The aim was to find which of 8 crystals of space group I-4m2 had a transverse speed of sound of 3.4 km/s, within 0.1 km/s. The transverse speed of sound was calculated with MACE-MPA-0 in MACE for one candidate at a time. Previously calculated values of the mean nearest-neighbour distance for the candidates were as follows.

```
candidate    mean nearest-neighbour distance (Å)
SrTaNiAs2                                  2.691
Mg3Se2S                                    2.544
LaTaGe2O8                                  1.858
ScNbSi2O8                                  1.720
Ga5As4P                                    2.458
Na2LaNdO4                                  2.423
YNbSi2O8                                   1.740
Al4GaSb2As3                                2.538
```

In earlier results for crystals of space group I-4m2, crystals whose mean nearest-neighbour distance was larger mostly had a lower transverse speed of sound. Candidates were chosen with this in mind. The first candidate was Al4GaSb2As3, whose transverse speed of sound came out as 2.6 km/s. As the value fell short of the target, the next candidate was LaTaGe2O8, whose mean nearest-neighbour distance was smaller at 1.858 Å. The result was 3.2 km/s. To raise the result, a candidate with a smaller mean nearest-neighbour distance was selected, namely YNbSi2O8 (1.740 Å). It gave 4.1 km/s. After three runs, the search was closed without a result. The rule that guided it, applied to the values already obtained, called for a mean nearest-neighbour distance between 1.740 Å and 1.858 Å. No candidate that remained untried fell within these bounds, and the nearest value found was 3.2 km/s, for LaTaGe2O8.